### Screening crystals of four elements for a target formation energy

The task is to find, among 9 crystals of four elements, one with a formation energy of -2.37 eV/atom, within 0.09 eV/atom. Candidates are calculated one after another with PBE in VASP.

Earlier calculations provide the mean nearest-neighbour distance of all candidates, listed here.

```
candidate   structure  mean nearest-neighbour distance (Å)
GaIn3SbAs3         Pm                               2.6271
MgTi2GeO6          R3                               1.9439
MgZnSi4O10       Amm2                               1.7478
Ti4AlInO2       P-6m2                               2.3230
SiSnN2O            Cc                               1.7489
ZrHfCo4Ge4       Cmmm                               2.4376
Mn2FeCuSb2        R3m                               2.5355
ScAlIn2O6          R3                               2.0054
AlGa4InP6        P3m1                               2.4005
```

Earlier results for crystals of four elements show that those with a larger mean nearest-neighbour distance mostly have a higher formation energy, and we use this to guide the choice. The search begins with ZrHfCo4Ge4, for which the formation energy is -0.45 eV/atom. This is too high, so we move to a crystal with a smaller mean nearest-neighbour distance: SiSnN2O, with 1.7489 Å. It gives -0.90 eV/atom. Because the last result is too high, the next choice is MgZnSi4O10, a crystal with a smaller mean nearest-neighbour distance (1.7478 Å). It gives -2.39 eV/atom. The result is within the tolerance, so this is the crystal we were looking for.